Target: a minimum direct gap of 1.36 eV, within 0.04 eV, for SiSn (Pmma). Setting varied: thickness of a hydrogen-capped film with (100) faces. Method: PBE+D3(BJ) in VASP. Structures come from a prior relaxation with PBE. Calculations are available only at 4.2, 6.3, 8.4 and 10.5 Å.

At 8.4 Å, the first run yields 1.14 eV. The value lies below the target. With one point the direction is unknown, so a second run follows at 6.3 Å, giving 1.38 eV. The value falls within the tolerance, and no further runs are needed.